The minimum direct gap of AlP (zinc blende) is to be brought to 3.207 eV, within 0.020 eV. The required biaxial strain in the (001) plane is found by runs with PBEsol, done in ABINIT 10.8.3. Only the settings -1.5, 0, +1.5 and +3 % are available for runs.

The search is started at 0 %. The result is 3.132 eV. This is too low. From one run, the direction is not known. So a second run is made at +1.5 %. It gives 2.918 eV. The direction was wrong. A run on the other side, at -1.5 %, gives 3.200 eV. The result is close enough to 3.207 eV, and the search is complete.